### Target density of states near the Fermi level within a set of crystals of space group Pmmm

We look for a crystal among 16 crystals of space group Pmmm with a density of states near the Fermi level of 0.87 states/eV per atom, to within 0.02 states/eV per atom. Each run covers one candidate, with r2SCAN+rVV10 in VASP 6.6.1. All calculations use structures relaxed with PBEsol. For guidance, the table gives the mean atomic mass of every candidate, already known.

| candidate | mean atomic mass (u) |
|---|---|
| Ti4CN3 | 30.7 |
| ZrNbSi2 | 60.1 |
| TiAlCoPt | 82.2 |
| Fe2CoNi | 57.3 |
| SrCaCr2O5 | 34.6 |
| CoNi2Pt | 92.8 |
| AlCo2Ni | 50.9 |
| HfNbSi2 | 81.9 |
| HfTiSiGe | 81.8 |
| CoNiIrMo | 101.4 |
| Fe2NiPt | 91.4 |
| FeNi2Pt | 92.1 |
| Mn2AlCu | 50.1 |
| Ti2BrNF2 | 37.9 |
| Co3Ni2IrRu2 | 86.1 |
| Ti2INF2 | 45.8 |

Earlier results show that for crystals of space group Pmmm the mean atomic mass and the density of states near the Fermi level mostly rise together: a higher mean atomic mass, a higher density of states near the Fermi level. The choice follows this rule.

1. Ti4CN3 comes first and gives 0.38 states/eV per atom.
2. Since the value is too low, we pick Co3Ni2IrRu2, whose mean atomic mass is higher at 86.1 u. The result is 0.88 states/eV per atom.

This is the crystal that was looked for, and the search ends.